This search goes through 11 crystals of space group P2_1/c, one at a time, until one shows a maximum zone-centre phonon frequency without LO shift of 240.80 cm⁻¹ within 20.00 cm⁻¹. Method: PET-MAD-S 1.6 in UPET 0.3.1.

Each candidate and its volume per atom, computed earlier:

```
candidate  volume per atom (Å³)
HfSe2                      23.6
CaBeS4                     18.7
IrSnSe                     20.3
Na3YF6                     14.0
Na3LuF6                    13.5
HfO2                       11.6
BaBeS4                     22.0
BeInN                      13.7
LiNbO3                     12.0
HfWO4                      11.9
HfS2                       20.3
```

Guide for the choice: in earlier results for crystals of space group P2_1/c, volume per atom and maximum zone-centre phonon frequency without LO shift mostly move in opposite directions, a larger volume per atom with a lower maximum zone-centre phonon frequency without LO shift.

A first calculation for HfWO4 gives 703.60 cm⁻¹.

That is too high, so the next candidate should have a larger volume per atom: IrSnSe, with 20.3 Å³, which gives 250.89 cm⁻¹.

This is the crystal sought, and the search ends.